Calculations with PBE+D3(BJ) in the unnamed plane-wave code were used to find the biaxial strain in the (0001) plane at which ZrHfSe2S2 (P3m1) has a density of 5.953 g/cm³, within 0.020 g/cm³. Runs can be performed at -1.2, 0, +1.2 and +2.4 %, and at no other setting.

The initial run at 0 % resulted in 5.910 g/cm³. So far the result is too low. It is known that stretching a crystal usually lowers its density. The search therefore moves to -1.2 %. There the value is 6.022 g/cm³. The search ends without a suitable setting. The neighbouring settings -1.2 % and 0 % bracket the target of 5.953 g/cm³. Both results lie outside the tolerance. The nearer result is 5.910 g/cm³, obtained at 0 %. Linear interpolation places the target at about -0.5 %.